**Finding the pressure that gives ZnGeP2 (chalcopyrite) a target band gap**

This search asks at which pressure the band gap of ZnGeP2 (chalcopyrite) reaches 1.05 eV, within 0.01 eV. PBEsol calculations in the unnamed code answer it. For this question, the data set offers runs at -1, 0, 0.9, 2.1, 4.5, 9, 15, 22.5 and 30 GPa and nowhere else.

The search begins at 30 GPa, which gives 0.63 eV. A value that is too low at the outermost setting leaves only one direction open. The search therefore tries 9 GPa next and obtains 0.92 eV.

A straight line through the last two runs reaches the target at about -0.41 GPa. The nearest available setting is 0 GPa, which gives 1.07 eV. From a linear estimate through the last two points, the target lies near 1.20 GPa. We take 0.9 GPa, the nearest setting, and get 1.05 eV. This value falls within the tolerance of the target, so the search ends here after four runs.